Which of 14 films that contain silicon had an electron affinity of 4.0 eV, within 0.1 eV? We calculated one candidate after another with LDA in CP2K 2026.2. Structural relaxation had been done separately, with r2SCAN. Values of band gap for all candidates were already available from earlier calculations:

| candidate | crystal structure | film | band gap (eV) |
|---|---|---|---|
| SiC(10-10) | P6_3mc | 8.0 Å, H-capped | 2.793 |
| Si3GeSn2(100) | Imm2 | 8.2 Å, H-capped | 0.677 |
| Si2Ge2Cl(0001) | – | 13 Å, H-capped, Cl at the surface | 0.485 |
| SiSn(100) | Imm2 | 6.3 Å, H-capped | 1.416 |
| Si4C(11-20) | R3m | 3.5 Å | 0.683 |
| TiSi3C4(11-20) | P3m1 | 6.3 Å | 1.016 |
| Si3Ge4C(11-20) | R3m | 3.7 Å | 0.678 |
| Si3Sn(100) | P2/m | 17.1 Å, H-capped | 0.370 |
| Si5C(100) | I-4m2 | 3.6 Å, H-capped | 0.985 |
| ZrSiC2(10-10) | P6_3mc | 8.5 Å | 0.212 |
| Si2Ge2H(0001) | – | 13 Å, H-capped, H at the surface | 0.692 |
| Si3C(11-20) | P3m1 | 8.4 Å | 0.207 |
| SiGe(001) | C2/c | 9.6 Å, H-capped | 0.520 |
| SiGe2(100) | Imma | 5.9 Å, H-capped | 1.557 |

In earlier results for films that contain silicon, the electron affinity was mostly smaller when the band gap was larger. The candidates were chosen with this in mind. We started with Si2Ge2Cl(0001), which gave 5.6 eV. The value exceeded the target, so we moved to a larger band gap and took SiGe2(100) (1.557 eV), which gave 2.9 eV. The linear estimate pointed to a band gap of about 1.120 eV. Among the remaining candidates, TiSi3C4(11-20) was nearest with 1.016 eV, and it gave 4.0 eV. That matched the target of 4.0 eV, so the search stopped after three runs.